## NaNbO3 (R3m): mean nearest-neighbour distance as controlled by biaxial strain in the (0001) plane

The aim is to find the biaxial strain in the (0001) plane at which NaNbO3 (R3m) has a mean nearest-neighbour distance of 2.0226 Å (tolerance 0.0006 Å). Calculations were run with PBE+D3(BJ)-ATM+SOC in the unnamed plane-wave code. The available settings are limited to -1.5, -0.75, 0, +0.75 and +1.5 %.

A first calculation at -0.75 % returns 2.0194 Å. The current value is too low, and stretching a crystal usually moves its atoms apart. The search therefore continued with +0.75 %, which produced 2.0255 Å. The last two runs, joined by a straight line, point to about +0.04 %. Taking the nearest available setting, 0 %, gives 2.0226 Å. The value is accepted, being within the tolerance, and the search ends.

The table below lists every run described above, in the order in which they were carried out.

| strain (%) | mean nearest-neighbour distance (Å) |
|---|---|
| -0.75 | 2.0194 |
| 0.75 | 2.0255 |
| 0 | 2.0226 |